Determination of the biaxial strain in the (100) plane at which ZrHf3O8 (P-4m2) attains a specified density

For ZrHf3O8 (P-4m2), the biaxial strain in the (100) plane is to be found at which the density equals 9.348 g/cm³ within 0.020 g/cm³. Runs are made with PBEsol in GPAW. Calculations are available only at the settings -1.6, -0.8, 0, +0.8 and +1.6 %.

The search is begun at 0 %, where 9.542 g/cm³ is found. Because stretching a crystal usually lowers its density, a value that is too high indicates on which side the search should continue. Accordingly, +0.8 % is tried next, and 9.446 g/cm³ is obtained.

From a straight line through the two latest points, the target is expected at about +1.62 %. A run at +1.6 %, the nearest possible setting, gives 9.355 g/cm³. The run at +1.6 % gives 9.355 g/cm³, which satisfies the target. In all, three runs were required.

The following table lists every run mentioned in the preceding text, in the sequence in which the runs were made.

| strain (%) | density (g/cm³) |
|---|---|
| 0 | 9.542 |
| 0.8 | 9.446 |
| 1.6 | 9.355 |